# On the biaxial strain in the (001) plane required for a chosen strain normal to the plane in LiZr2InNi (Cmmm)

We determine the biaxial strain in the (001) plane at which the strain normal to the plane of LiZr2InNi (Cmmm) reaches 1.12 % to within 0.10 %, using PBE calculations in GPAW 26.7.0. No settings other than -1, -0.5, +0.5 and +1 % were included in the calculations.

The search begins at +1 %, where the value is -1.04 %. The present value is too low. Because a crystal that is stretched in a plane usually gets thinner across it, the appropriate next setting is +0.5 %, and this yields -0.52 %. From a linear estimate through the last two points, the target should lie at roughly -1.08 %. At -1 %, the closest available setting, we obtain 1.10 %. This value meets the target within the tolerance, and no further calculations are required.